The question here concerns CoNiMoSi3 (R3m): what biaxial strain in the (0001) plane brings its volume per atom to 13.285 Å³, give or take 0.020 Å³? Calculations with PBEsol, carried out in GPAW, provide the answer. For this question we are restricted to runs at -0.8, 0, +0.8 and +1.6 %.

Starting at 0 %, we obtain 13.411 Å³. The result up to this point is too high. It is known that stretching a crystal usually gives it more volume, so the setting has to be shifted accordingly, and with -0.8 % the calculation gives 13.297 Å³. With this result inside the tolerance, the search stops, having taken two runs in total.